Selecting a crystal with a set minimum direct gap from crystals that contain sulfur

Which of 10 crystals that contain sulfur has a minimum direct gap of 2.35 eV, within 0.10 eV? Candidates are calculated one at a time with LAK in VASP. All calculations use structures relaxed earlier with PBE.

Known mean atomic mass for all candidates:

```
candidate      structure  mean atomic mass (u)
KNbSO2              P4mm                 39.21
SnPb2SeS2           P3m1                112.70
Zn4BeS5            I-4m2                 43.08
Sn2Pb2Te2SeS          Pm                127.26
AlAgSeS       I2_12_12_1                 61.47
K2TaAgS4            Fddd                 61.91
Cd3Hg3Se5S          P3m1                113.83
TaTlS3              Pnma                 96.30
Mg6Se5S             P3m1                 47.73
SiGe3S8               C2                 41.87
```

For crystals that contain sulfur, the minimum direct gap is mostly smaller where the mean atomic mass is higher, according to earlier results. The next candidate is chosen on this basis.

1. Sn2Pb2Te2SeS comes first and gives 0.64 eV.
2. This is too low, so the next candidate has a lower mean atomic mass: TaTlS3, with 96.30 u. It gives 1.00 eV.
3. Too low. A candidate with a lower mean atomic mass is next, AlAgSeS (61.47 u), which gives 2.41 eV.

The crystal therefore meets the target 2.35 eV, which completes the search.